**Screening crystals that contain barium for a target formation energy**

Out of 10 crystals that contain barium, I wanted one whose formation energy came to −1.486 eV/atom within 0.100 eV/atom. I ran PBEsol calculations in the unnamed code, one candidate after another.

I already had the mean atomic mass for all candidates:

| candidate | mean atomic mass (u) |
|---|---|
| BaTiSe3 (cubic perovskite) | 84.42 |
| BaTiS3 (P4mm) | 56.28 |
| BaTiO3 (P4mm) | 46.64 |
| BaSn5 (P6/mmm) | 121.81 |
| BaPtSi3 (I4mm) | 83.33 |
| BaTi2PbS6 (P4/mmm) | 63.26 |
| BaTiSe3 (P4mm) | 84.42 |
| BaSrZr2O6 (R3m) | 50.34 |
| BaTiAl2O6 (R32) | 33.52 |
| Ba3TiTa2O9 (P-3m1) | 64.38 |

For crystals that contain barium, a higher mean atomic mass had mostly gone with a higher formation energy in earlier results. I chose candidates with that in mind.

The search began with BaTiO3, for which I got −3.225 eV/atom.

Since the value was too low, I went for BaTiSe3 (cubic perovskite), with a higher mean atomic mass of 84.42 u. It came out at −1.464 eV/atom.

With this crystal inside the tolerance, the search was complete after two runs.